Among 13 crystals that contain germanium, a crystal with a band gap of 2.818 eV, within 0.100 eV, is sought. The candidates are calculated individually with PW91 in SIESTA. The structures used here are those obtained from an earlier relaxation with PBEsol.

The candidates and their mean atomic mass, which is already known, are given below.

```
candidate,structure,mean atomic mass (u)
Si5Ge2C3,R3m,32
FeGe,P2_13,64
SiGe4SnN8,R3m,39
HfGeO4,P-42_1m,53
ZrTiSiGe,Pmmm,60
La2CdGeO6,P4/mmm,56
GeSn3O8,Pmm2,46
SiGe3Sn2N8,Pm,43
Si5Ge3,Amm2,45
Mg4SiGeO8,P3m1,23
MgGeN2,Pna2_1,31
Ni4Si3Ge,R3,49
ZrPd6Si3Ge3,P-6m2,79
```

Among crystals that contain germanium, a higher mean atomic mass has in earlier results mostly gone together with a smaller band gap. The search makes use of this tendency. The first candidate is Mg4SiGeO8, with a band gap of 3.983 eV. The last value being too high, SiGe4SnN8 follows, with a higher mean atomic mass of 39 u. It returns 1.542 eV. A straight line through the last two results puts the target at a mean atomic mass of about 31 u. Of the remaining candidates, MgGeN2 comes closest (31 u), and it gives 2.830 eV. This is the crystal that was sought, and the search ends here.